# The Debye temperature of crystals of space group R3m compared with a target value

Among 13 crystals of space group R3m, the question is which has a Debye temperature of 90 K, within 9 K. To answer it, candidates are calculated in turn with MACE-MPA-0 in MACE.

For each candidate, the mean nearest-neighbour distance is already known from previous calculations:

| candidate | mean nearest-neighbour distance (Å) |
|---|---|
| NiCu2Ru | 2.5506 |
| Ga8As4P3N | 2.2938 |
| Al2In3P5 | 2.4712 |
| ZnAl3GaCdO8 | 1.9601 |
| Si4Ge7Sn3 | 2.4742 |
| Al5As4P | 2.4461 |
| YTaNi2Sn2 | 2.5582 |
| In4SiPb | 2.9524 |
| InTlP2 | 2.5918 |
| LaTlSeS | 3.0259 |
| Mg2Zn2CdSe5 | 2.5444 |
| Si6GeSn | 2.4167 |
| Li4ZnRh2Pb | 2.5975 |

To choose among the candidates, we use what earlier results for crystals of space group R3m show: a larger mean nearest-neighbour distance mostly comes with a lower Debye temperature. The first calculation, for Ga8As4P3N, gives a Debye temperature of 334 K. That is too high, so the next candidate has a larger mean nearest-neighbour distance: In4SiPb, with 2.9524 Å. It gives 93 K. That is within the tolerance of the target, and this crystal is the one we wanted.